### Finding the strain along [010] under uniaxial stress that gives HfMoO5 (Pmn2_1) a chosen density

The aim here is a density of 5.841 g/cm³ for HfMoO5 (Pmn2_1), to within 0.007 g/cm³, by adjusting the strain along [010] under uniaxial stress. Each trial is a calculation with PBE in VASP 6.6.1. Only the following settings can be computed: -1.2, 0, +1.2 and +2.4 %.

The search opens at 0 %, with a result of 5.799 g/cm³.
With the current result too low, physics offers a clear hint: stretching a crystal usually lowers its density. Following that hint, the search moves to −1.2 %, which gives 5.843 g/cm³.
With this, the target of 5.841 g/cm³ is met within the tolerance, and no further runs are needed.